Which of 13 crystals that contain nickel has a density of states near the Fermi level of 0.41 states/eV per atom, within 0.02 states/eV per atom? We answer this by calculating the density of states near the Fermi level of one candidate after another with LDA in Elk. All structures used here were relaxed beforehand with PBE.

Below, each candidate is listed with its known mean atomic mass.

\begin{tabular}{lr}
\hline
candidate & mean atomic mass (u) \\
\hline
TiCdNiCu (P4mm) & 71 \\
LiGa2Ni (Heusler) & 51 \\
CoNi3Sn4 (R3) & 89 \\
Al2NiCu (P4mm) & 44 \\
AlNi (CsCl type) & 43 \\
NiCuAgSn (F-43m) & 87 \\
Ni3AgBi (P-6m2) & 99 \\
CoNiIr2Si4 (Pm) & 77 \\
CeNiSi2 (Cmcm) & 64 \\
Ni3SnBi (P-6m2) & 101 \\
NiRhBiAs (P3m1) & 111 \\
TiZnNiCu (P4mm) & 59 \\
NiSi (Pmmn) & 43 \\
\hline
\end{tabular}

Earlier results for crystals that contain nickel link a higher mean atomic mass to a higher density of states near the Fermi level in most cases, and the candidates are chosen accordingly.

The first candidate is Ni3SnBi, with a calculated density of states near the Fermi level of 0.61 states/eV per atom. This is above the target, so a crystal with a lower mean atomic mass is next: CoNiIr2Si4, with 77 u. It gives 0.31 states/eV per atom. A straight line through the two most recent results meets the target at a mean atomic mass near 85 u. The nearest remaining candidate, NiCuAgSn with 87 u, gives 0.42 states/eV per atom. With a result matching 0.41 states/eV per atom, this crystal is the one sought, identified after three runs.